## Screening films that contain germanium for a target ionisation energy

The question is which of 12 films that contain germanium has an ionisation energy of 4.52 eV, within 0.10 eV. The ionisation energy is calculated with PBE in VASP 6.6.1, one candidate at a time. Earlier calculations give the following band gaps for the candidates:

```json
[
  {"candidate": "SiGe(010)", "crystal structure": "Cm", "film": "4.0 Å, H-capped", "band gap (eV)": 2.03},
  {"candidate": "SiGe2Sn(11-20)", "crystal structure": "R3m", "film": "6.3 Å, H-capped", "band gap (eV)": 1.19},
  {"candidate": "Ba6SiGeI4(010)", "crystal structure": "Fdd2", "film": "7.1 Å", "band gap (eV)": 0.48},
  {"candidate": "Mg2Ge(111)", "crystal structure": "antifluorite", "film": "7.4 Å", "band gap (eV)": 0.69},
  {"candidate": "Si2GeC(100)", "crystal structure": "Pmn2_1", "film": "10.0 Å", "band gap (eV)": 0.37},
  {"candidate": "Mg6SiGe2(100)", "crystal structure": "Immm", "film": "9.1 Å", "band gap (eV)": 0.34},
  {"candidate": "Al4GeO8(001)", "crystal structure": "C2/m", "film": "22.9 Å", "band gap (eV)": 1.95},
  {"candidate": "Li4SiGeS6(010)", "crystal structure": "Cm", "film": "11.8 Å", "band gap (eV)": 2.42},
  {"candidate": "SiGe3(11-20)", "crystal structure": "P3m1", "film": "12.0 Å, H-capped", "band gap (eV)": 0.89},
  {"candidate": "CaMgGe(110)", "crystal structure": "half-Heusler", "film": "4.8 Å", "band gap (eV)": 0.58},
  {"candidate": "Si3Ge(11-20)", "crystal structure": "R3m", "film": "5.9 Å, H-capped", "band gap (eV)": 1.50},
  {"candidate": "K2Au2GeSe4(010)", "crystal structure": "Fddd", "film": "14.0 Å", "band gap (eV)": 1.43}
]
```

A rule of thumb from earlier work on films that contain germanium: where the band gap is larger, the ionisation energy is mostly higher. This guides the choice here. Starting with Si3Ge(11-20), the result is 4.83 eV. To bring the value down, the next candidate needs a smaller band gap. That is SiGe2Sn(11-20), with 1.19 eV, which gives 4.73 eV. Drawing a straight line through the last two points, the target sits near a band gap of 0.54 eV. The closest remaining crystal is CaMgGe(110), at 0.58 eV, which gives 3.30 eV. A straight line through the last two results puts the target at a band gap of about 1.10 eV. Of the remaining candidates, SiGe3(11-20) comes nearest (0.89 eV), and it gives 4.45 eV. So this crystal is the one, found after four runs.